Selection from crystals that contain aluminium by bulk modulus

To identify which of 11 crystals that contain aluminium reaches a bulk modulus of 50.2 GPa within 5.0 GPa, the bulk modulus is calculated candidate by candidate with PET-OMat-S as implemented in UPET 0.3.1. For each candidate, the formation energy obtained in earlier calculations is given in the table below.

\begin{tabular}{lrr}
\hline
candidate & structure & formation energy (eV/atom) \\
\hline
Nb4Zn2Al6AgSi3 & Pmm2 & -0.274 \\
Al2Ga2Sb3As & Pm & -0.197 \\
Al5GaN6 & P-6m2 & -1.159 \\
Nb3Mn3Al2 & R3m & -0.133 \\
AlGaBiP & Pmm2 & -0.118 \\
Al3CuPt & P3m1 & -0.606 \\
Al4NiRhRu2 & R-3m & -0.804 \\
LaAl2Co & Cmmm & -0.412 \\
Ti4AlGeC2 & P-6m2 & -0.787 \\
Al4CuIr5 & P4/mmm & -0.744 \\
AlGaIn2Sb4 & Pmm2 & -0.115 \\
\hline
\end{tabular}

The choice of candidates was guided by earlier results for crystals that contain aluminium, according to which those with a higher formation energy mostly show a lower bulk modulus.

The first candidate is Ti4AlGeC2, for which a bulk modulus of 143.6 GPa is obtained. To lower the result, a crystal with a higher formation energy is selected: Al2Ga2Sb3As (−0.197 eV/atom). Its calculation yields 49.5 GPa. This crystal meets the target within the tolerance and is thus the one being looked for.